GaAlN2 (P3m1): adjusting the strain along [0001] under uniaxial stress to obtain a set maximum zone-centre phonon frequency without LO shift

I wanted to know at which strain along [0001] under uniaxial stress the maximum zone-centre phonon frequency without LO shift of GaAlN2 (P3m1) would come to 709.99 cm⁻¹, within 1.00 cm⁻¹. This was worked out with PET-OMat-S calculations in UPET. For this question, the available settings were -2.25, -1.5, -0.75 and 0 %, and each run used one of these values.

At 0 %, the first calculation gave 687.63 cm⁻¹. With the first result too low at the outermost setting, only one direction was left to search. I then ran −1.5 %, and it gave 701.79 cm⁻¹.

The last two runs, joined by a straight line, pointed to about −2.37 %. Since the nearest available setting was −2.25 %, the run was made there. It gave 709.44 cm⁻¹. This met the target of 709.99 cm⁻¹ within the tolerance, so the search was complete.